At which biaxial strain in the (0001) plane does the in-plane stress of Hg2SeS (P3m1) come to 1.077 GPa, give or take 0.200 GPa? We answer this with r2SCAN runs in VASP 6.6.1. The available settings are limited to -2.4, -1.2, +1.2 and +2.4 %, and the answer must be sought among these.

First run at -2.4 %: -1.996 GPa. With the value too low and knowing that more stretching needs more tensile stress, we step over to -1.2 %. That run gives -1.005 GPa. Drawing a straight line through the last two points puts the target near +1.3 %. So next is +1.2 %: 0.999 GPa. That matches 1.077 GPa within the tolerance. Search finished.